We screened 14 crystals of space group P4/nmm for a transverse speed of sound of 2.384 km/s, within 0.100 km/s, by calculating one candidate at a time with PET-OMat-S in UPET 0.3.1.

The following table lists the candidates together with their mean nearest-neighbour distance, taken from earlier calculations.

| candidate | mean nearest-neighbour distance (Å) |
|---|---|
| TiMnCo4Sn2 | 2.61 |
| NaHgSb | 3.09 |
| NaZnGe | 2.78 |
| MoSiGe | 2.62 |
| TaNb | 2.87 |
| LiMnAs | 2.51 |
| AgPb | 3.01 |
| ThPt2Ge2 | 2.66 |
| NbSiAs | 2.63 |
| YMnC | 2.26 |
| CoRu | 2.52 |
| LaMnBiO | 2.68 |
| Mn2AlCo4Ge | 2.46 |
| GdNiSi | 2.57 |

Previous results on crystals of space group P4/nmm showed the mean nearest-neighbour distance and the transverse speed of sound mostly moving in opposite directions, those with a larger mean nearest-neighbour distance having a lower transverse speed of sound. This guided the search. For CoRu, calculated first, the transverse speed of sound came out as 3.470 km/s. As the result was too high, NaZnGe followed, with a larger mean nearest-neighbour distance of 2.78 Å. It gave 2.171 km/s. A linear estimate based on the last two results gave a mean nearest-neighbour distance of about 2.74 Å. The candidate LaMnBiO, with 2.68 Å, was closest and resulted in 2.377 km/s. This crystal was accordingly the one sought, and no further candidates were examined after three runs.